## Pressure and the density of Pt3Sn (Cu3Au type)

For Pt3Sn (Cu3Au type), the pressure is sought that gives a density of 18.752 g/cm³ to within 0.050 g/cm³. Each setting is evaluated with PET-OMAD-S in UPET 0.3.1. Runs can be carried out at 0, 3, 6, 9 and 12 GPa, and at no other settings.

At 0 GPa, the initial calculation yields 18.217 g/cm³. As the result is too low and pressure raises the density, the search moves to 3 GPa. That run gives 18.477 g/cm³. A straight line through the last two runs reaches the target at about 6.2 GPa. The nearest available setting is 6 GPa, which gives 18.740 g/cm³. Since the target of 18.752 g/cm³ is met within the tolerance, the search stops here.